The aim was to find which of 11 crystals of three elements had an effective hole mass of 0.331 mₑ, within 0.060 mₑ. The effective hole mass was calculated with PBE in GPAW for one candidate at a time. Values of the minimum direct gap for each candidate were available from earlier calculations and are listed in the following table.

```
candidate                  minimum direct gap (eV)
ScCuS2 (P3m1)                                  1.5
HfTiO4 (I-4m2)                                 2.5
Mg5ZnO6 (P31m)                                 3.0
Mg3PbF8 (Cmmm)                                 3.8
HfCdO3 (R32)                                   2.5
CsAg3O2 (P-3m1)                                1.5
SnSiO3 (cubic perovskite)                      2.2
AlIn2N3 (I-4m2)                                0.4
YGaP2 (P3m1)                                   1.0
NaAuTe4 (P2/c)                                 0.8
CsPbI3 (P4/mbm)                                1.5
```

Earlier work on crystals of three elements had shown a general tendency for a larger minimum direct gap to accompany a larger effective hole mass, and the search followed this tendency.

1. The first calculation, for YGaP2, yielded 1.685 mₑ.
2. The value lay above the target, so the search moved to a smaller minimum direct gap. For AlIn2N3, with 0.4 eV, the calculation gave 0.171 mₑ.
3. A linear estimate based on the last two results gave a minimum direct gap of about 0.5 eV. The candidate NaAuTe4, with 0.8 eV, was closest and resulted in 0.582 mₑ.

The search, which comprised three runs in total, did not produce the wanted crystal. Its guiding rule and the results obtained up to that point required a minimum direct gap from 0.4 eV to 0.8 eV, and no remaining candidate met this condition. The nearest result, 0.171 mₑ, belonged to AlIn2N3.